## Finding the strain along [0001] under uniaxial stress that gives Sc2Al2In3N7 (R3m) the wanted volume per atom

This entry tracks the search for the strain along [0001] under uniaxial stress that brings the volume per atom of Sc2Al2In3N7 (R3m) to 11.19 Å³, within 0.01 Å³, using r2SCAN calculations in VASP 6.6.1. Runs exist for 0, +0.5, +1 and +1.5 % and for no other settings.

The search begins at 0 %, with a result of 11.08 Å³. The value so far is too low. Since stretching a crystal usually gives it more volume, the next setting to try is +1 %, which gives 11.15 Å³. A straight line through the last two runs reaches the target at about +1.57 %. The nearest available setting is +1.5 %, which gives 11.19 Å³. That result is within the tolerance, which ends the search.

The table below lists every run from the text above, from first to last.

```
strain (%),volume per atom (Å³)
0,11.08
1,11.15
1.5,11.19
```